**Candidates for a target band gap among crystals of space group R-3m that contain fluorine**

The search covers 13 crystals of space group R-3m that contain fluorine. Target: a band gap of 8.268 eV, tolerance 0.200 eV. Each candidate is calculated separately with HSE06@PBE in GPAW. Structures: relaxed in advance with PBEsol, not with the method used for these values.

The candidates and their known mean atomic mass values are as follows.

```
candidate,mean atomic mass (u)
BaSrF4,50.16
NaTlF2,66.34
Na2BrF,36.22
BiOF,81.33
LaOF,57.97
KAuF6,43.76
KNaF2,25.02
Na2IF,47.97
LuTeF,107.19
KAsF6,28.50
Na2ClF,25.11
BaCdCl2F2,59.77
BaHgCl2F2,74.47
```

Earlier results for crystals of space group R-3m that contain fluorine show that a higher mean atomic mass mostly goes with a smaller band gap. This guides the choice among crystals of space group R-3m that contain fluorine. First run: LuTeF, giving 0.997 eV. To raise the value, a crystal with a lower mean atomic mass is taken: KAsF6, at 28.50 u. Its result is 7.451 eV. Since the value falls short of the target, KNaF2 is chosen next for its lower mean atomic mass of 25.02 u. Result: 8.349 eV. This crystal satisfies the requirement, so no further candidates are checked. Total: three runs.